The question is which of 8 crystals of space group P3m1 reaches a band gap of 0.788 eV, with a tolerance of 0.030 eV. PBE+SOC calculations in VASP test one candidate at a time. Before these calculations, all structures had been relaxed with PBEsol. Already available for each candidate is its mean atomic mass, as follows.

\begin{tabular}{lr}
\hline
candidate & mean atomic mass (u) \\
\hline
Si3Sn5 & 84.73 \\
YScGaN3 & 40.93 \\
YScInN3 & 48.45 \\
WSiC2 & 58.99 \\
ScAl2Ga3As6 & 63.14 \\
InBN2 & 38.41 \\
YScAlN3 & 33.81 \\
Si2Sn5C & 82.72 \\
\hline
\end{tabular}

Within crystals of space group P3m1, mean atomic mass and band gap mostly move in opposite directions in earlier results, with a higher mean atomic mass giving a smaller band gap. This guides which candidate comes next. InBN2 comes first. Its band gap is 0.827 eV. The result is too high. Next is YScInN3, whose mean atomic mass is higher at 48.45 u, and it gives 1.168 eV. YScInN3 goes the wrong way, which shows that mean atomic mass is not all that matters. The search continues from here. Since the value is too high, ScAl2Ga3As6 follows, with its higher mean atomic mass of 63.14 u. The result is 0.777 eV. Its result matches the target of 0.788 eV within the tolerance, and the search stops after three runs.